Calculations with PBE in VASP are used to identify which of 13 crystals of space group P3m1 reaches a density of 14.174 g/cm³, within 0.400 g/cm³. The candidates are treated one at a time. As a guide, the following table gives the mean atomic mass of each crystal, already known.

```
candidate      mean atomic mass (u)
AgPd                          107.1
Si5Ge3PbC3                     50.1
Al2GaP2N                       33.3
CoCuPt                        105.9
Ga3SbP2                        65.5
Ag2Au7Sn2Bi                   170.1
MnZn3Cd2O6                     47.7
In2CuAu3SnBi2                 157.9
Ti2CrMo5N8                     46.2
In8Sb4AsP3                     98.3
Si3Ge7Sn2                      69.2
ZrSiC2                         35.8
AlGa3Sb4                       90.4
```

In crystals of space group P3m1, as earlier calculations show, a higher mean atomic mass mostly coincides with a higher density. The search takes this tendency as its guide.

The first calculation, for In8Sb4AsP3, yields 5.147 g/cm³. The last result lies below the target, which points to a crystal with a higher mean atomic mass. Ag2Au7Sn2Bi, at 170.1 u, produces 13.970 g/cm³. This crystal is therefore the one sought, and the search ends here.